### Matching a target surface energy within films that contain zinc

The aim is to find which of 11 films that contain zinc has a surface energy of 0.40 J/m² within 0.08 J/m². Calculations with SevenNet-0+D3(BJ) in SevenNet treat the candidates one after the other. Earlier calculations provide the mean nearest-neighbour distance of each candidate, listed in the following table.

| candidate | crystal structure | film | mean nearest-neighbour distance (Å) |
|---|---|---|---|
| ZnO(110) | zinc blende | 6.5 Å | 1.924 |
| ZnCdTeSe(11-20) | R3m | 6.6 Å | 2.523 |
| Mg3Zn2O5(001) | Immm | 15.1 Å | 2.085 |
| ZnHg2Te2Se(100) | I-4m2 | 4.5 Å | 2.603 |
| Mg2ZnCdS4(11-20) | P3m1 | 6.0 Å | 2.372 |
| Mg2ZnO3(001) | Immm | 4.5 Å | 2.081 |
| InGaZnO4(11-20) | R3m | 8.4 Å | 1.958 |
| MgZn2O3(100) | Cmc2_1 | 14.6 Å | 1.957 |
| Zn5Te2Se2S(11-20) | R3m | 4.1 Å | 2.422 |
| MgZnO2(11-20) | P3m1 | 9.8 Å | 1.943 |
| ZnSiN2(11-20) | R-3m | 7.1 Å | 1.905 |

The choice of candidates follows a trend seen in earlier results for films that contain zinc. In these, a larger mean nearest-neighbour distance usually comes with a lower surface energy.

For ZnHg2Te2Se(100), the first candidate, the calculation gives 0.25 J/m². The value falls short of the target. We therefore choose ZnCdTeSe(11-20), whose mean nearest-neighbour distance is smaller at 2.523 Å, and obtain 0.44 J/m². The value matches the target of 0.40 J/m² within the tolerance, so this crystal ends the search after two runs.